**The volume per atom of W3Mo2 (Fmmm) as a function of biaxial strain in the (001) plane**

For W3Mo2 (Fmmm), the biaxial strain in the (001) plane is sought at which the volume per atom equals 15.844 Å³ within a tolerance of 0.040 Å³. The volume per atom is calculated with PBEsol using VASP. Calculations are available only at -2, -1, 0, +1 and +2 %.

The first run, at +1 %, gives 15.764 Å³. Because stretching a crystal usually gives it more volume, a value that is too low points to +2 % as the next setting. This run gives 15.940 Å³. The results for +1 % and +2 %, two neighbouring settings, enclose the target of 15.844 Å³, and no setting between them is available. Neither result is within the tolerance. The closer one is +1 %, with 15.764 Å³, and a straight-line estimate reaches the target at about +1.5 %.